# Mean nearest-neighbour distance of RbKAu2 (Heusler) as a function of pressure

To find the pressure that gives RbKAu2 (Heusler) a mean nearest-neighbour distance of 3.310 Å (within 0.007 Å), we ran a series of optB88-vdW calculations in SIESTA 5.4.2. Keep in mind that the calculations are available at 0, 1, 2, 3 and 4 GPa and at no other settings.

The first run, at 1 GPa, gives 3.369 Å. The current value is too high, and pressure usually brings the atoms closer together. This points to 2 GPa as the next setting. The run gives 3.339 Å.

The last two runs suggest, by a straight line, a setting of about 3.0 GPa. At 3 GPa, the closest available, the result is 3.307 Å. That meets the target within the tolerance, which ends the search after three runs.